A search over films that contain sulfur for a chosen value of electron affinity

Which of 10 films that contain sulfur has an electron affinity of 1.32 eV, to within 0.10 eV? We calculate the electron affinity with HSE06@PBE in GPAW, one candidate at a time. The crystal structures used here had been relaxed beforehand with r2SCAN.

For each candidate, the table lists the band gap from earlier calculations.

\begin{tabular}{lrrr}
\hline
candidate & crystal structure & film & band gap (eV) \\
\hline
SnS2(001) & Fd-3m & 10.5 Å & 1.82 \\
Na4SeS(101) & P4/mmm & 11.5 Å & 3.11 \\
TaTlS3(010) & Pnma & 3.5 Å & 2.36 \\
SrSO3(010) & P2\_1/m & 10.5 Å & 5.42 \\
ZrSO(100) & P4/nmm & 5.4 Å & 2.72 \\
CdS(10-10) & wurtzite & 14.3 Å & 2.23 \\
ZnHgSeS(11-20) & P3m1 & 8.1 Å & 2.28 \\
Pb4TeSeS2(100) & C2/m & 14.1 Å & 1.68 \\
Mg2SeS(100) & Pmmn & 7.5 Å & 2.53 \\
ZnS(001) & P4\_2/mnm & 15.2 Å & 3.53 \\
\hline
\end{tabular}

For films that contain sulfur, earlier results suggest that band gap and electron affinity mostly move in opposite directions. A candidate with a larger band gap is therefore likely to have a smaller electron affinity, and we choose accordingly. Our first candidate, SnS2(001), has an electron affinity of 4.78 eV. The result is above the target. We therefore try SrSO3(010), with a larger band gap of 5.42 eV, and obtain 1.29 eV. The search is finished, since this crystal comes close enough to 1.32 eV. It took two runs.